This search looks among 14 crystals that contain phosphorus for a density of 1.862 g/cm³ within 0.100 g/cm³. Each candidate is calculated in turn with PET-MAD-S 1.6 in UPET. For all candidates the mean atomic mass is known in advance, as the table shows.

\begin{tabular}{lr}
\hline
candidate & mean atomic mass (u) \\
\hline
In2AsP (Pm) & 84 \\
Ga3Sb2P (I-4m2) & 81 \\
AlGa5P6 (P3m1) & 47 \\
BaFe2AsP (I4mm) & 71 \\
K5PS4Cl2 (Amm2) & 35 \\
BP (NiAs type) & 21 \\
GaIn3As2P2 (Cm) & 78 \\
Zn3BiAs2P (P-6m2) & 84 \\
AlIn2SbP2 (I-4m2) & 73 \\
TaNbP2 (P-6m2) & 84 \\
AlInSbP (Pm) & 74 \\
Ga2In2SbAsP2 (P3m1) & 78 \\
Ga2AsP (P3m1) & 61 \\
In4AsP3 (P3m1) & 78 \\
\hline
\end{tabular}

For crystals that contain phosphorus, earlier results indicate that density is mostly higher where mean atomic mass is higher. The search uses this to pick candidates.

A first calculation on Ga2In2SbAsP2 yields 5.077 g/cm³. Since the result is above the target, K5PS4Cl2 is chosen next for its lower mean atomic mass of 35 u. Its result is 1.931 g/cm³. Being within the tolerance, this crystal concludes the search.